## Which biaxial strain in the (100) plane gives CrInO3 (Pna2_1) the wanted mean nearest-neighbour distance

I looked for the biaxial strain in the (100) plane that brings the mean nearest-neighbour distance of CrInO3 (Pna2_1) to 2.0384 Å, within 0.0009 Å, using PBE in VASP and trying one setting after another. I should add that I can only run the calculations at 0, +0.8, +1.6 and +2.4 % and at nothing in between.

The first setting was +0.8 %, with a result of 2.0315 Å. The value so far was too low, and since stretching a crystal usually moves its atoms apart, the next setting had to lie on the side that corrects this. I chose +2.4 %, which gave 2.0404 Å. With the target somewhere between the results at +0.8 % and +2.4 %, I chose +1.6 %, between the two, and obtained 2.0358 Å. No setting reached the target in the end. +1.6 % and +2.4 % are neighbours among the available settings, and 2.0384 Å lies between their results, yet neither result falls within the tolerance. The closer of the two is +2.4 %, with 2.0404 Å, and a straight line between them reaches the target at about +2.05 %.